**Effect of pressure on the lattice parameter c of Co3RuSi8 (R-3m)**

The target is a lattice parameter c of 38.297 Å for Co3RuSi8 (R-3m), within 0.020 Å. To find the pressure that gives it, runs with r2SCAN in VASP were made. Calculations can only be run at 0, 2, 4, 6 and 8 GPa.

The search begins at 0 GPa, which gives 38.529 Å.

It is known that pressure usually shortens the lattice parameters. As the current value is too high, the next setting is 4 GPa, and it gives 38.289 Å.

That is close enough to 38.297 Å, so the search stops after two runs.